The task is to find the biaxial strain in the (11-20) plane that brings the band gap of MgSiO3 (R-3) to 5.89 eV within 0.05 eV. To this end, calculations were performed with AM05 in SIESTA. The structures used here were relaxed beforehand with HSE06. Runs are possible at -3, -1.5, 0, +1.5 and +3 % and at no other settings.

The initial run was made at 0 % and produced 6.20 eV. As the value is too high and the direction of the dependence is not yet known, a second run followed at +1.5 %, with the result 5.90 eV. This lies within the tolerance of the target, and the search is concluded after two runs.